Which of 11 crystals that contain sulfur has a minimum direct gap of 1.249 eV, within 0.040 eV, was determined by calculating the minimum direct gap of the candidates one by one with PBE+D3 in CP2K. The structures used here were obtained from a preceding relaxation with r2SCAN+D3(BJ). The table below summarizes the mean atomic mass of the candidates, which was known prior to the search.

```
candidate            mean atomic mass (u)
Ga4In2SeS5 (Cm)                     62.32
Sn2SeS3 (Cm)                        68.76
In2SeS (Pm)                         85.17
Al4Se3S (P3m1)                      47.11
SnSeS (Pm)                          76.58
BaS2 (I4/mmm)                       67.15
Sn3Se4S2 (P3m1)                     81.79
BaS2 (Cmmm)                         67.15
BaS2 (Cmce)                         67.15
Bi2S3 (Pnma)                       102.83
Al2Ga6Te3Se3S2 (Pm)                 72.26
```

The choice of the next candidate was based on earlier results for crystals that contain sulfur, according to which a higher mean atomic mass is mostly accompanied by a smaller minimum direct gap.

Initially, Sn3Se4S2 was calculated, and its minimum direct gap was found to be 1.011 eV.

As the value was too low, SnSeS was taken next because of its lower mean atomic mass of 76.58 u. A value of 0.944 eV was obtained.

The value for SnSeS runs against the assumed trend and lies further from the target, which shows that more than the mean atomic mass is involved. Further candidates were considered. Since the value fell short of the target, BaS2 (I4/mmm), with a lower mean atomic mass of 67.15 u, was calculated next, yielding 1.240 eV.

Since this result lies within the tolerance, the search was concluded with this crystal.